### Target transverse speed of sound in crystals that contain nickel: a candidate search

A transverse speed of sound of 1.56 km/s, with a tolerance of 0.04 km/s, is to be found among 12 crystals that contain nickel. Each candidate is calculated separately with PET-OMat-S in UPET. Values of volume per atom known from earlier calculations are listed below for each candidate:

| candidate | volume per atom (Å³) |
|---|---|
| NbAl2Ni (I-4m2) | 14.819 |
| TiAl2Ni (Pmc2_1) | 14.417 |
| Ni3Au2Sn2 (Cm) | 16.888 |
| Ti4Co4NiRu (P4/mmm) | 12.974 |
| Mn2NiAu (P4/mmm) | 14.255 |
| AlCo2Ni (Pmmm) | 11.366 |
| SrNi2O3 (Cmmm) | 13.388 |
| Fe3Ni5Pt2 (C2/m) | 11.668 |
| Al5NiPt (R3m) | 14.947 |
| NiPtIr2Ge4 (Pm) | 15.673 |
| Co2NiPdSi4 (P1) | 11.861 |
| Co2Ni3Cu2 (Cm) | 11.068 |

Previous results on crystals that contain nickel were used as a guide. For these, a larger volume per atom has mostly been accompanied by a lower transverse speed of sound. For Co2Ni3Cu2, taken as the first candidate, 2.97 km/s is obtained. This is too high, so a crystal with a larger volume per atom is taken next: NiPtIr2Ge4, with a volume per atom of 15.673 Å³. It gives 2.34 km/s. As the result is above the target, Ni3Au2Sn2 was chosen next for its larger volume per atom (16.888 Å³). This gives 1.54 km/s. The search therefore stops here, since this is the crystal that was sought.